We want the pressure at which Ge3C5 (Cm) has a density of 4.534 g/cm³. A deviation of up to 0.020 g/cm³ is acceptable. The calculations use GFN1-xTB in tblite. Runs are possible only at the settings 0, 1.5, 3 and 6 GPa.

Step 1: run at 0 GPa. The value is 4.288 g/cm³. Physics helps here: pressure raises the density. The current value is too low. So we move to 1.5 GPa. Its result is 4.430 g/cm³. The linear estimate is 2.6 GPa. Of the available settings, 3 GPa is nearest. It yields 4.542 g/cm³. The value matches the target within the tolerance. The search is complete after three runs.